At which strain along [010] under uniaxial stress does the minimum direct gap of PbO (Pbcm) reach 3.64 eV, within 0.01 eV? We answer this with DD-RSH-CAM calculations in VASP. The crystal structures were relaxed beforehand with another method, r2SCAN+rVV10. Keep in mind that runs can be done at -1, 0, +1 and +2 % and nowhere in between.

The search begins at 0 %, which gives 3.56 eV. Too low. To learn which way to move, we run a second time at -1 % and get 3.53 eV. A linear estimate from the last two runs points to about +2.7 %, so we run at +2 %, the closest setting, and get 3.64 eV. That is close enough to 3.64 eV, so we stop.

Here are all the runs from this text, in the order they were carried out.

```
strain (%)  minimum direct gap (eV)
0                              3.56
-1                             3.53
2                              3.64
```